# The strain along a shortest lattice vector under uniaxial stress that brings Sc2Te3 (single layer) to the wanted band gap

You want to know what strain along a shortest lattice vector under uniaxial stress brings the band gap of Sc2Te3 (single layer) to 0.598 eV, give or take 0.001 eV. I find out with PBE in VASP. I can run the calculations at -2, -1, 0, +1 and +2 % and at no other settings.

I start at 0 % and get 0.595 eV. That is too low, and one run does not tell me which way to go, so I make a second run at +1 %. It gives 0.598 eV. It falls within the tolerance, which ends the search after two runs.